For TiO2 (Pbca), we search for the biaxial strain in the (001) plane that brings the density to 4.08 g/cm³ within 0.01 g/cm³. Each run is a PBEsol calculation in GPAW. Only the settings -1.2, 0, +1.2 and +2.4 % can be computed, and the search is restricted to these values.

We start at 0 % and obtain 4.13 g/cm³. The result so far is too high, and stretching a crystal usually lowers its density. On that basis the search continues with +2.4 %, which returns 4.04 g/cm³.

From the last two runs, a linear estimate gives about +1.3 %. At +1.2 %, the nearest available setting, the result is 4.08 g/cm³. The result lies within the tolerance, which completes the search after three runs.